### Searching among crystals of the NiAs type for a chosen lattice parameter a

The aim is to find which of 9 crystals of the NiAs type has a lattice parameter a of 3.764 Å, within 0.030 Å. The lattice parameter a is calculated for one candidate at a time, with SevenNet-0 in SevenNet 0.13.0.

The candidates and their known mean atomic masses are listed below.

\begin{tabular}{lr}
\hline
candidate & mean atomic mass (u) \\
\hline
GaAs & 72.3 \\
MnP & 43.0 \\
MnAs & 64.9 \\
MnBi & 132.0 \\
NiSe & 68.8 \\
PtPb & 201.1 \\
CoS & 45.5 \\
AlP & 29.0 \\
MnSb & 88.3 \\
\hline
\end{tabular}

Among crystals of the NiAs type, a higher mean atomic mass mostly goes with a larger lattice parameter a, as earlier results show. The search uses this to choose the next candidate. The first candidate, NiSe, gives 3.696 Å. Being below the target, this calls for a candidate with a higher mean atomic mass. GaAs, at 72.3 u, gives 3.760 Å. The target was 3.764 Å, and this result lies within the tolerance. This crystal is therefore the one that was sought.